This section describes a search among 8 crystals that contain tantalum for a minimum direct gap of 2.05 eV, allowing 0.09 eV. Candidates are calculated one at a time with AM05 in SIESTA. The atomic positions and cell shapes had already been relaxed with PBE before the present calculations. Before the search begins, the mean atomic mass is known for all candidates. The values are listed below.

| candidate | structure | mean atomic mass (u) |
|---|---|---|
| Na2TaNbO6 | P4/m | 42 |
| NaLiTa2O6 | R3 | 49 |
| TaNbO5 | Pmc2_1 | 51 |
| LuTaO4 | C2/c | 70 |
| Ca2TaBiO6 | I4/m | 57 |
| TaFeO4 | P2_1/c | 50 |
| LaTaO4 | P2/c | 64 |
| Ca2TaSbO6 | I4/m | 48 |

The search is guided by a trend seen in earlier results for crystals that contain tantalum, namely that those with a higher mean atomic mass mostly also have a larger minimum direct gap. The search opens with NaLiTa2O6, which gives 3.21 eV. To bring the value down, the next candidate is Na2TaNbO6, with a lower mean atomic mass, namely 42 u. Its result is 2.08 eV. Since the result falls within the tolerance, the search ends with this crystal.